Here the search runs over 12 point defects in crystals that contain barium: the aim is a substitution energy of 1.934 eV, within 0.100 eV, and each candidate is calculated on its own with PBE in VASP 6.6.1.

Earlier calculations already give the change in volume per atom of each candidate, as the table below shows.

```
candidate       crystal structure                      defect  change in volume (%)
BaSr2Ti3O9                  P-3m1  Cl-doped, cell of 30 atoms                   4.4
Ba3Zr2HfO9                  P-3m1  In-doped, cell of 30 atoms                  -0.5
Ba2TaSnO6                  P4/mmm  Nb-doped, cell of 40 atoms                  -0.3
BaCaSi4                      P2/m   Y-doped, cell of 24 atoms                  -3.8
BaHgGeSe4                    Ama2  Si-doped, cell of 28 atoms                  -0.6
BaTaO3           cubic perovskite  Ca-doped, cell of 40 atoms                  -0.9
BaCaAl8                      Cmmm  Cs-doped, cell of 40 atoms                   0.6
Ba3Na2SrLi2H12              P-4m2  Hg-doped, cell of 40 atoms                   3.8
Ba2ScTaO6                    Amm2  Cl-doped, cell of 30 atoms                   3.4
BaCaTi2O6                    Pmm2  Sr-doped, cell of 40 atoms                  -0.8
BaCuRuAs2                   I-4m2  Ca-doped, cell of 25 atoms                  -2.2
BaLaGaO4               P2_12_12_1  Ge-doped, cell of 28 atoms                  -0.4
```

Previous results for point defects in crystals that contain barium suggest a useful rule: where the change in volume per atom is larger, the substitution energy is mostly higher too. The search makes use of this.

The search opens with Si-doped BaHgGeSe4, and the result is -0.556 eV.

Too low, so we turn to a larger change in volume per atom, choosing Cl-doped Ba2ScTaO6 (3.4 %), which gives 3.320 eV.

The last result is too high. Going to a smaller change in volume per atom means Cs-doped BaCaAl8, with 0.6 %, and its result is 1.982 eV.

With that result, the search has found its crystal, after three runs.